## Density of HfRe2 (P6_3/mmc) as a function of biaxial strain in the (0001) plane

The aim was to find the biaxial strain in the (0001) plane that brings the density of HfRe2 (P6_3/mmc) to 17.956 g/cm³, within 0.020 g/cm³. I calculated it with PBEsol in the unnamed code. I can only run the calculation at the following settings: -0.75, 0, +0.75 and +1.5 %.

I started at 0 %, which gives 18.086 g/cm³. The current value is too high. From physics, stretching a crystal usually lowers its density. The next setting is therefore +0.75 %, and there the value is 17.946 g/cm³. This meets the target: at +0.75 % the result is 17.946 g/cm³, after two runs in all. From an interpolation between the runs, I estimate that exactly 17.956 g/cm³ is reached near +0.696 %.